## Density of crystals of space group P3m1: search for a target value

Calculations with SevenNet-l3i5+D3(BJ) in SevenNet 0.13.0 determine the density of 12 crystals of space group P3m1, one at a time, until one comes to 4.489 g/cm³, within 0.100 g/cm³. The table lists the known mean atomic mass of every candidate.

```
candidate,mean atomic mass (u)
LaLuO3,72.4
LaAlO3,42.8
AlIn2P3,58.3
ScGaO3,32.5
ScAlN2,25.0
Pb2I3Br,145.8
GeSeS,61.2
GaInP2,61.6
AlIn2Sb3,103.7
MgZnSeS,50.2
TiSn2Se3S3,68.7
Al4Se3S,47.1
```

Earlier results for crystals of space group P3m1 show that those with a higher mean atomic mass mostly have a higher density. This trend guided the choice of candidates. The search starts with AlIn2Sb3, which gives 5.221 g/cm³. The result exceeds the target. LaLuO3, whose mean atomic mass is lower at 72.4 u, follows and gives 8.354 g/cm³. LaLuO3 goes against the rule of thumb and moves away from the target. Other factors than the mean atomic mass play a part, and the search goes on. Since the value is above the target, ScAlN2 is chosen for its lower mean atomic mass of 25.0 u. Its result is 3.378 g/cm³. Linear estimation places the target at a mean atomic mass near 35.6 u. Among the candidates left, ScGaO3 lies nearest, at 32.5 u, and its result is 4.558 g/cm³. This is the crystal that was looked for, and the search ends.